The question is which biaxial strain in the (0001) plane gives GaAlN2 (P3m1) a band gap of 2.471 eV, with a tolerance of 0.010 eV. Runs with PBE+D3 in PySCF settle it. All structures enter these calculations after a prior relaxation with PBE. Our calculations admit no settings other than -2, -1, 0, +1 and +2 %.

We start the search at +1 %, which gives 2.570 eV.

The result lies above the target. Since a single run does not show the direction, we try +2 % next and obtain 2.476 eV. With this value inside the tolerance, the search stops. It takes two runs in all.